Selecting one of the crystals that contain molybdenum by density of states near the Fermi level

The aim was to find, among 9 crystals that contain molybdenum, one whose density of states near the Fermi level is 0.300 states/eV per atom to within 0.020 states/eV per atom. I used TM in VASP and calculated one candidate at a time. The table below lists the volume per atom of each candidate, taken from earlier calculations.

<table>
<tr><th>candidate</th><th>structure</th><th>volume per atom (Å³)</th></tr>
<tr><td>Ta2WMoC4</td><td>Pmm2</td><td>10.857</td></tr>
<tr><td>NbPtMo2</td><td>P4/mmm</td><td>15.873</td></tr>
<tr><td>MoB3</td><td>R-3m</td><td>9.073</td></tr>
<tr><td>TaMoN2</td><td>Pmma</td><td>10.335</td></tr>
<tr><td>AlMo3</td><td>Fm-3m</td><td>15.241</td></tr>
<tr><td>Mo3Sn</td><td>Pm-3n</td><td>16.445</td></tr>
<tr><td>WMoN2</td><td>P-6m2</td><td>10.191</td></tr>
<tr><td>RhIrWMo</td><td>Pmmm</td><td>14.654</td></tr>
<tr><td>MoSiGe</td><td>F222</td><td>14.038</td></tr>
</table>

For crystals that contain molybdenum, earlier results indicate that a larger volume per atom mostly goes with a higher density of states near the Fermi level, and I chose the candidates with this in mind.

For the first candidate, Mo3Sn, the density of states near the Fermi level is 0.595 states/eV per atom.

Too high, so I looked for a smaller volume per atom and took MoSiGe (14.038 Å³). The result is 0.298 states/eV per atom.

So this is the crystal that the search was meant to find, reached after two runs.